Sequential HSEsol calculations in VASP 6.6.1 are used to identify, among 12 crystals of three elements, a crystal with a minimum direct gap of 3.315 eV within 0.200 eV. Structural relaxation was performed with r2SCAN before the property calculations.

The following table lists the known mean atomic mass of each candidate.

| candidate | mean atomic mass (u) |
|---|---|
| LaLuO3 (P3m1) | 72.4 |
| Al8SbAs7 (Pm) | 53.9 |
| Al2SiO5 (P-1) | 20.3 |
| K2NiCl4 (P4/mmm) | 39.8 |
| MgZnO2 (R-3m) | 30.4 |
| TaAlO4 (I4_1md) | 45.3 |
| In5As4P (Cm) | 90.5 |
| Ga2AsP (P3m1) | 61.3 |
| Ga2GeS (I-42d) | 61.0 |
| ZnSnSb2 (I-42d) | 106.9 |
| HgCdTe2 (P3m1) | 142.1 |
| Sc5InN6 (P4/mmm) | 35.3 |

Earlier results for crystals of three elements show that a higher mean atomic mass mostly accompanies a smaller minimum direct gap. This trend guides the choice of candidates. For MgZnO2, the first candidate, the calculated minimum direct gap is 4.005 eV. Since the result is too high, the next candidate has a higher mean atomic mass. K2NiCl4, with 39.8 u, gives 3.380 eV. With this result, the crystal matching the target of 3.315 eV is found.